The question here is at which biaxial strain in the (001) plane the volume per atom of Nb2O5 (C2/m) reaches 14.52 Å³, within 0.04 Å³. We answer it with SevenNet-0 calculations in SevenNet 0.13.0. The available settings are -2, -1, 0, +1 and +2 %, and no others can be run.

Starting at −2 %, we get 14.36 Å³. Running 0 % next gives 14.69 Å³. The choice of side comes from the fact that stretching a crystal usually gives it more volume, and the value before it was too low. A linear estimate based on the last two runs lands at about −1.0 %. The run at the nearest setting, −1 %, gives 14.51 Å³. With that, the result is inside the tolerance and no further runs are needed.